Searching films that contain arsenic for a target electron affinity

Candidates from a set of 16 films that contain arsenic are calculated one at a time with WC in GPAW 26.7.0, until one shows an electron affinity of 3.98 eV within 0.03 eV. A relaxation with PBE provides the crystal structures used here.

The following table gives the band gap of each candidate as obtained in earlier calculations.

| candidate | crystal structure | film | band gap (eV) |
|---|---|---|---|
| In2AsP(11-20) | P3m1 | 6.4 Å | 1.14 |
| Ga2SbAs(11-20) | R3m | 10.6 Å | 0.46 |
| Al6As5P(10-10) | P31m | 12.0 Å | 1.56 |
| AlGa2Sb2As(100) | Imm2 | 8.6 Å | 0.52 |
| Ga3InAs4(010) | Cm | 10.4 Å | 0.91 |
| Al3SbAs2(11-20) | P3m1 | 4.2 Å | 1.79 |
| Ga2AsP(11-20) | R3m | 6.0 Å | 0.37 |
| GaInSbAs(11-20) | R3m | 4.4 Å | 1.33 |
| Ga5AsP4(010) | Cm | 3.9 Å | 1.83 |
| Ga4InAs5(100) | Imm2 | 8.3 Å | 1.05 |
| Ga2AsN(11-20) | P3m1 | 7.3 Å | 0.57 |
| GaInBiAs(11-20) | R3m | 4.5 Å | 1.03 |
| InBBiAs(11-20) | R3m | 4.1 Å | 0.83 |
| GaAs(110) | zinc blende | 12.2 Å | 0.88 |
| Al3AsP2(010) | Imm2 | 11.8 Å | 1.01 |
| InAs(110) | zinc blende | 10.9 Å | 0.53 |

Among films that contain arsenic, a larger band gap mostly goes with a smaller electron affinity in earlier results. We use this trend to choose the next candidate.

A first calculation for GaInBiAs(11-20) gives 3.76 eV. Since the result is too low, the next candidate has a smaller band gap. For GaAs(110) (0.88 eV), we obtain 3.99 eV. This crystal is the one sought, and the search ends.